Which of 10 crystals of space group Pmm2 has a mean nearest-neighbour distance of 1.50 Å, within 0.03 Å? The mean nearest-neighbour distance is calculated with PBE+D3(BJ) in CP2K 2026.2, one candidate at a time. The candidates and their known mean atomic masses:

| candidate | mean atomic mass (u) |
|---|---|
| AlB3N4 | 14.43 |
| GaInSbAs | 95.31 |
| GaInAsN | 68.37 |
| CaZnAsI | 76.82 |
| AlGaPN | 35.42 |
| Al4Sb3P | 63.02 |
| AlGa3P4 | 45.01 |
| AlGaSbN | 58.12 |
| SrZnAsI | 88.71 |
| BaZnAsI | 101.13 |

Earlier results for crystals of space group Pmm2 show that a higher mean atomic mass mostly goes with a larger mean nearest-neighbour distance. This guides the choice. For BaZnAsI, the first candidate, the mean nearest-neighbour distance comes out as 2.87 Å. This is too high, so the next candidate has a lower mean atomic mass: AlGaPN, at 35.42 u. It gives 2.07 Å. Too high, so the search moves to a lower mean atomic mass and takes AlB3N4 (14.43 u), which yields 1.50 Å. This crystal fits the target, and no further candidates are needed.